### Selecting from crystals of space group P4/mmm by Young's modulus

Calculations with PBEsol in the unnamed plane-wave code are used to find which of 10 crystals of space group P4/mmm has a Young's modulus of 103.11 GPa to within 6.00 GPa, treating one candidate at a time. The following table gives, for each candidate, the mean nearest-neighbour distance taken from earlier calculations.

| candidate | mean nearest-neighbour distance (Å) |
|---|---|
| Al5CoRu4 | 2.549 |
| Sc2GaAg | 2.906 |
| Al5RuW2 | 2.682 |
| CaCuO2 | 2.050 |
| Ti2AlRu | 2.660 |
| Ta2Al5Pt | 2.728 |
| TiRu2Ge | 2.608 |
| SrIn2Ag | 3.080 |
| Al5RhWMo | 2.698 |
| GaNi5P | 2.294 |

Among crystals of space group P4/mmm, earlier results indicate that a larger mean nearest-neighbour distance mostly goes with a lower Young's modulus. The search uses this as a guide. The first crystal taken up is SrIn2Ag, and its Young's modulus is found to be 52.16 GPa. To bring the result up, a candidate with a smaller mean nearest-neighbour distance is needed. The next calculation is for Ta2Al5Pt, with a mean nearest-neighbour distance of 2.728 Å, and gives 165.61 GPa. From the last two results, a straight line gives a mean nearest-neighbour distance of about 2.922 Å as the estimate for the target. The candidate closest to it among those remaining is Sc2GaAg (2.906 Å), for which the calculation gives 101.00 GPa. This crystal is therefore the one sought, and the search ends here.